Matching a wanted minimum direct gap within crystals that contain caesium

This section looks for a minimum direct gap of 1.88 eV, within 0.30 eV, among 11 crystals that contain caesium. We compute the minimum direct gap of each candidate separately, with G0W0@PBEsol in VASP 6.6.1. The geometries come from an earlier relaxation with PBEsol.

The table below gives the known mean atomic mass of each candidate.

| candidate | structure | mean atomic mass (u) |
|---|---|---|
| CsKHfF6 | P3m1 | 52 |
| CsKNiF6 | F-43m | 38 |
| Cs3Sb | Fm-3m | 130 |
| CsI | CsCl type | 130 |
| CsNaGeF6 | F-43m | 38 |
| CsMgF3 | cubic perovskite | 43 |
| CsBr | rock salt | 106 |
| Cs2SiF6 | Fm-3m | 45 |
| CsKS | P4/nmm | 68 |
| Cs2InAgF6 | Fm-3m | 60 |
| CsKCl2 | R-3m | 61 |

In earlier results for crystals that contain caesium, the mean atomic mass and the minimum direct gap mostly move in opposite directions. A higher mean atomic mass thus points to a smaller minimum direct gap. This guides the choice.

1. The first candidate is CsMgF3. Its minimum direct gap comes out at 10.59 eV.
2. This is too high. So a crystal with a higher mean atomic mass is next: Cs3Sb, with a mean atomic mass of 130 u. It gives 1.96 eV.

The crystal matches the target within the tolerance. The search ends.